## Solution sheet: strain along [010] under uniaxial stress and the transverse strain of AlIn4As5 (Cm)

We look for the strain along [010] under uniaxial stress that brings the transverse strain of AlIn4As5 (Cm) to 0.383 %. A deviation of 0.090 % is allowed. The method is PBEsol, in VASP 6.6.1. The choice of setting is limited to -3, -1.5, +1.5 and +3 %.

The calculation at +1.5 % comes first. It gives -0.426 %. The result is too low. Recall that a crystal that is stretched in one direction usually shrinks across it. We therefore try -1.5 % and get 0.436 %. This is within the tolerance. The search ends.